**A target mean nearest-neighbour distance among crystals of four elements**

The search covers 11 crystals of four elements. The goal is a mean nearest-neighbour distance within 0.020 Å of 2.537 Å, computed with HISS in the unnamed code for one candidate after another. The mean atomic mass of each candidate is known in advance and given below.

| candidate | structure | mean atomic mass (u) |
|---|---|---|
| Al2Ga4P3N3 | P3m1 | 38.98 |
| Ga2Ag2TeSe3 | C2 | 89.96 |
| MgBeSi2As4 | I-4 | 48.65 |
| KLiNb2O6 | R3 | 32.78 |
| GaNi4Sn2Sb | I4/mmm | 82.96 |
| Sc2Al2InN5 | C2/m | 32.87 |
| BaSrCo4O6 | C2/m | 46.39 |
| Li2Al2SeS3 | C2 | 30.37 |
| In2Cu2SnSb | P-4m2 | 99.53 |
| AlB3As2P2 | Fmm2 | 33.90 |
| Ti2VMoN2 | Imm2 | 45.11 |

In earlier results on crystals of four elements, the mean nearest-neighbour distance was mostly larger for those with a higher mean atomic mass. This trend guides the choice.

The first candidate is Ti2VMoN2, with a mean nearest-neighbour distance of 1.973 Å.

The value is too low. Moving to a higher mean atomic mass, we take In2Cu2SnSb, whose mean atomic mass is 99.53 u, and obtain 2.769 Å.

Drawing a straight line through the last two points gives a mean atomic mass of about 83.67 u for the target. GaNi4Sn2Sb, with 82.96 u, is the nearest remaining candidate and gives 2.471 Å.

By a linear estimate, the target corresponds to a mean atomic mass of about 86.63 u. The next candidate is Ga2Ag2TeSe3, nearest at 89.96 u, which gives 2.496 Å.

The search ends without a match. Based on the results so far and the rule guiding the search, the wanted crystal should have a mean atomic mass between 89.96 u and 99.53 u, but none of the untried candidates falls in that range. The closest result was that of Ga2Ag2TeSe3, at 2.496 Å.